To find the pressure giving VMoTe2SeS (P3m1) a lattice parameter a of 3.3492 Å (tolerance 0.0010 Å), a series of PBE+D3(BJ) calculations was carried out in the unnamed code. Runs can be carried out at 0, 0.5, 1 and 1.5 GPa, and nowhere in between.

The search begins at 0 GPa, which gives 3.3632 Å. At this stage the result is too high. It is known that pressure usually shortens the lattice parameters, so the search moved to 0.5 GPa, which gave 3.3560 Å. The last two runs, joined by a straight line, reach the target at approximately 0.97 GPa. The next run is therefore at 1 GPa, which gives 3.3490 Å. As this is within the tolerance around the target, the search ends.